# Searching crystals of space group I4/mcm that contain selenium for a crystal with a given density

We calculate the density of 11 crystals of space group I4/mcm that contain selenium one by one with r2SCAN in VASP until one reaches 7.645 g/cm³ within 0.200 g/cm³.

Each candidate comes with a known mean atomic mass, listed below.

```
candidate	mean atomic mass (u)
InSe	97
InAgSe2	95
K3SeO4F	31
GaInSe2	86
SrSe2	82
ZnPbSe2	108
GaHgSe2	107
InAuSe2	117
AlSe	53
GaInSe3	84
PbSe2	122
```

For crystals of space group I4/mcm that contain selenium, earlier results show that the density mostly rises with the mean atomic mass, with a higher mean atomic mass giving a higher density. This steers the search.

Our first calculation, for InAgSe2, yields a density of 6.630 g/cm³.

We are below the target and move to a higher mean atomic mass: GaHgSe2, at 107 u, yields 7.180 g/cm³.

The linear estimate through the last two points is a mean atomic mass of 117 u. The nearest candidate still open is InAuSe2, with 117 u. The result is 8.300 g/cm³.

By linear estimate from the last two results, the target lies near a mean atomic mass of 111 u. The closest remaining candidate, ZnPbSe2 at 108 u, gives 7.558 g/cm³.

With this result the crystal matches 7.645 g/cm³, and the search stops after four runs.